**Target band gap across crystals that contain cadmium**

This search looks for a band gap of 0.5 eV, within 0.1 eV, among 11 crystals that contain cadmium, calculating one candidate at a time with PBEsol in GPAW 26.7.0. Structures come from a prior relaxation with PBE.

For guidance, the mean atomic mass of each candidate is given here.

```
candidate      structure  mean atomic mass (u)
CsK3Cd2Hg2Sb4         Pm                113.60
MgCdB4C4            P2/m                 22.80
CdHgTeS              R3m                118.16
CdS             wurtzite                 72.23
CdHSeCl           P6_3mc                 56.96
Mg2ZnCdTe4            P1                 92.10
Cd2SeS            P6_3mc                 83.96
HgCdSe2               C2                117.74
Ga2Cd3Pt3             Pm                132.74
ZrCdSb2             P3m1                111.79
Cd8Ni3Ir3           C2/m                118.00
```

Earlier results for crystals that contain cadmium show that a higher mean atomic mass mostly goes with a smaller band gap. This guides the choice.

1. The search starts with Ga2Cd3Pt3, which gives 0.0 eV.
2. Too low, so the search moves to a lower mean atomic mass and takes ZrCdSb2 (111.79 u), which yields 0.0 eV.
3. Since the result lies below the target, Cd2SeS comes next, with a lower mean atomic mass of 83.96 u. Its value is 0.5 eV.

This is the crystal the search was looking for.